# The Young's modulus of crystals of space group I4/mmm and the choice of one crystal to match a target

Using PET-OMat-S in UPET 0.3.1, we calculated the Young's modulus of one candidate at a time, looking among 13 crystals of space group I4/mmm for a value of 71 GPa within 10 GPa. The table below lists the volume per atom of each candidate, taken from earlier calculations.

| candidate | volume per atom (Å³) |
|---|---|
| SrCu2S2 | 18.0 |
| Co4NiSi10 | 12.9 |
| CoIr2Si6 | 14.7 |
| Ni8Cu2Ag2SnSb3 | 14.1 |
| Al3Co4 | 12.2 |
| Cu2Ir | 12.9 |
| Ti2NbCN2 | 10.3 |
| SnPb2SeS2 | 27.3 |
| ZrCu2Si2 | 14.5 |
| Mg2CdSn2S5 | 21.7 |
| Al3W2 | 15.6 |
| ZrHf2TiN4 | 11.3 |
| ScAl8Co4 | 13.9 |

Among crystals of space group I4/mmm, earlier results showed that the Young's modulus was mostly lower where the volume per atom was larger. The search followed this trend.

The first candidate was CoIr2Si6, whose Young's modulus came out as 103 GPa.

Since the last result was too high, a candidate with a larger volume per atom was taken. For Al3W2 (15.6 Å³), 160 GPa was obtained.

The rule of thumb failed for Al3W2, whose result moved away from the target. Since volume per atom evidently did not settle the matter alone, we carried on. Being too high, the result led to the choice of SrCu2S2, a crystal with a larger volume per atom of 18.0 Å³, which yielded 73 GPa.

This crystal met the target within the tolerance, and the search ended after three runs.